Setting the biaxial strain in the (0001) plane to obtain a given mean nearest-neighbour distance for Si4GeC5 (R3m)

Using GFN1-xTB in tblite, we determine the biaxial strain in the (0001) plane at which Si4GeC5 (R3m) attains a mean nearest-neighbour distance of 1.956 Å, to within 0.001 Å. We compute this quantity only at -1.5, 0, +1.5 and +3 %.

Starting at 0 %, we obtain a value of 1.944 Å. Because stretching a crystal usually moves its atoms apart and the present value is too low, we choose +1.5 % as the next setting. It gives 1.951 Å. A linear estimate from the last two runs puts the target near +2.6 %, so we run at +3 %, the closest available setting, and obtain 1.956 Å. With this value inside the tolerance around the target of 1.956 Å, the search concludes.

We summarize all of these runs below, in the order in which they were made.

```
strain (%)  mean nearest-neighbour distance (Å)
0                                         1.944
1.5                                       1.951
3                                         1.956
```